The task is to find the biaxial strain in the (0001) plane that brings the mean nearest-neighbour distance of CrMoS4 (P-6m2) to 2.3591 Å, within 0.0010 Å. Each run uses PBE+D3(BJ) in VASP 6.6.1. Runs are possible at -1.2, 0, +1.2 and +2.4 % only.

The initial setting is 0 %, and the result is 2.3407 Å. So far the result is too low, and stretching a crystal usually moves its atoms apart. The next run therefore uses +2.4 % and yields 2.3592 Å. The value falls within the tolerance of the target, which ends the search.